The search looks for the biaxial strain in the (001) plane that brings the volume per atom of ZrHfTiGeO8 (I-4) to 10.618 Å³ within 0.020 Å³, using r2SCAN calculations in VASP 6.6.1. Calculations can be run at 0, +0.8, +1.6 and +2.4 % and at no other settings.

A first run at 0 % yields 10.521 Å³.

So far the value is too low. Given that stretching a crystal usually gives it more volume, +0.8 % is run next and produces 10.619 Å³.

The result lies within the tolerance of the target, and the search stops after two runs.